We seek the pressure at which GaIn3 (Cmmm) attains a maximum zone-centre phonon frequency without LO shift of 134.5 cm⁻¹ to within 1.0 cm⁻¹, determining it through LDA calculations in SIESTA 5.4.2. In practice this question can only be addressed at 0, 1, 2, 3 and 4 GPa, since these are the only settings at which runs are possible.

The opening run is made at 0 GPa and returns 127.2 cm⁻¹. A value that is too low at the very end of the range leaves only the settings on one side to be tried, and the search accordingly moved to 2 GPa, where the result was 138.0 cm⁻¹. A straight line through the last two runs reaches the target at about 1.4 GPa, and the nearest available setting, 1 GPa, gives 132.3 cm⁻¹. The search ended without a suitable setting. The target of 134.5 cm⁻¹ lies between the results for 1 GPa and 2 GPa, which are neighbours among the available settings, but neither falls within the tolerance. The closer of the two is 1 GPa, with 132.3 cm⁻¹, and a straight line between the two results reaches the target at about 1.4 GPa.